Phonon-limited resistivity at 300 K of CaSi2 (R-3m) as a function of pressure

The phonon-limited resistivity at 300 K of CaSi2 (R-3m) depends on the pressure. The setting at which it reaches 34.5 μΩ cm, within 0.2 μΩ cm, is located here by calculations with PBEsol in the unnamed code. Calculations can be performed only at the following settings: 0, 1, 2 and 4 GPa.

A first calculation at 0 GPa yields 34.9 μΩ cm.

The next run uses 1 GPa and gives 34.0 μΩ cm. It was chosen because the first run, at a setting at one end of the range, had given a value that was too high, which left only settings on one side. Between the adjacent settings 0 GPa and 1 GPa the result passes the target of 34.5 μΩ cm, yet neither falls within the tolerance. Interpolating linearly gives about 0.4 GPa as the point where the target would be reached. Of the two, 0 GPa comes closest, at 34.9 μΩ cm.